### Identifying a crystal with a specified effective hole mass among crystals of space group P31m that contain tellurium

Calculations with PBEsol in GPAW were used to find which of 8 crystals of space group P31m that contain tellurium has an effective hole mass of 0.402 mₑ, within 0.009 mₑ. We calculated one candidate at a time. The band gap of each candidate is known from earlier calculations and is listed below.

| candidate | band gap (eV) |
|---|---|
| Zn6TeS5 | 1.704 |
| Mg6Te5Se | 2.286 |
| ZnCd5Te6 | 0.766 |
| Mg6TeSe5 | 2.411 |
| Pb6Te3SeS2 | 0.911 |
| Mg5ZnTe6 | 2.146 |
| Zn3Be3Te2Se3S | 1.938 |
| Zn6Te5S | 1.070 |

The search is guided by a trend seen in earlier results for crystals of space group P31m that contain tellurium. In these, a larger band gap is mostly accompanied by a larger effective hole mass.

For the first candidate, Zn3Be3Te2Se3S, the effective hole mass came out as 0.376 mₑ.

The last result fell short of the target. We therefore moved to a larger band gap and calculated Mg5ZnTe6 (2.146 eV), obtaining 0.397 mₑ.

It is therefore the crystal that was looked for. The search required two runs.